We looked for the biaxial strain in the (001) plane at which the c-axis Drude plasma energy of YZn (CsCl type) comes to 4.21 eV, allowing a tolerance of 0.09 eV. Each run used PBEsol in Quantum ESPRESSO 7.5. Calculations are available only at the following settings: -2, -1, +1 and +2 %.

The first run, at +2 %, gives 3.59 eV. The first run sat at one end of the available settings and its value came out too low. That leaves only the settings on one side, so the next run uses +1 %, which gives 3.92 eV. The last step went the right way but not far enough, so the next run is at −2 %, further on. It gives 4.58 eV. A straight-line estimate through the last two runs lands at about −0.3 %. Since −1 % is the nearest available setting, that was run next, giving 4.38 eV. The search ends without a match. Settings −1 % and +1 % sit next to each other and bracket the target of 4.21 eV, yet both miss it by more than the tolerance. Of the two, −1 % comes closest at 4.38 eV, and linear interpolation puts the target at roughly −0.3 %.

The following table gathers the runs described above, listed in the sequence in which they were made.

```
strain (%),c-axis Drude plasma energy (eV)
2,3.59
1,3.92
-2,4.58
-1,4.38
```